# Biaxial strain in the (0001) plane needed for a chosen density in BN (P-6m2)

Target: a density of 2.268 g/cm³ for BN (P-6m2), within 0.007 g/cm³. Setting: biaxial strain in the (0001) plane. Method: LDA in CP2K. The available settings are limited to 0, +1, +2 and +3 %.

We start at 0 %, which gives 2.364 g/cm³. The current value is too high. It is known that stretching a crystal usually lowers its density, so +1 % is the sensible next setting. It gives 2.317 g/cm³. By a linear estimate from the last two points, the target sits at about +2.0 %. The run at +2 %, the closest available, gives 2.273 g/cm³. This is close enough to 2.268 g/cm³, and the search ends.